Finding a match for a given band gap in crystals that contain cadmium

Which of these 8 crystals that contain cadmium has a band gap of 3.15 eV, within 0.08 eV? We calculate the band gap one candidate at a time, using LDA in VASP 6.6.1. The input structures had already been relaxed using r2SCAN. The mean atomic mass of each candidate is already known:

```
candidate      structure  mean atomic mass (u)
Cd3SiS              P3m1                  79.5
Li2CdGe          Heusler                  49.7
Cd2SiGeO6             R3                  42.2
Cd12TeSeS10           P1                  78.2
K4CdP2              R-3m                  47.2
CdSO4               Cmcm                  34.7
CdS          zinc blende                  72.2
MgCdSeS             Pmm2                  61.9
```

The choice follows a trend seen in earlier results. For crystals that contain cadmium, those with a higher mean atomic mass mostly have a smaller band gap. The first run is on CdS. It gives 0.84 eV. Too low, so we look for a lower mean atomic mass. CdSO4 has 34.7 u. It gives 3.12 eV. The target was 3.15 eV. This crystal meets it, so the search stops.